The search concerns which of 14 crystals of space group Imm2 has a band gap of 0.83 eV to within 0.05 eV. Candidates are evaluated one by one using LDA in GPAW. The crystal structures had been relaxed beforehand with r2SCAN. The mean atomic mass of each candidate, known beforehand, is listed below.

| candidate | mean atomic mass (u) |
|---|---|
| AlGaInAs3 | 73 |
| AlGa2As3 | 65 |
| Al2InSbAs2 | 73 |
| Mg3Te2Se | 68 |
| AlGaInSb3 | 96 |
| Si2SnPbO8 | 43 |
| ZnCd2SeS2 | 72 |
| HfTiS2 | 73 |
| Zn2HgSe2S | 87 |
| B5As2P3 | 30 |
| GaIn2P3 | 65 |
| CoNiMoSi6 | 42 |
| Au2GeSe3 | 117 |
| AlGaInP3 | 51 |

In previous results for crystals of space group Imm2, the mean atomic mass and the band gap tend to move in opposite directions, so a higher mean atomic mass is taken to indicate a smaller band gap when candidates are selected.

For Si2SnPbO8, chosen as the starting candidate, the band gap is found to be 1.30 eV. As the result is too high, AlGa2As3 is calculated next, its mean atomic mass of 65 u being higher. It yields 0.79 eV. This crystal is therefore the one sought, and the search was ended after two runs.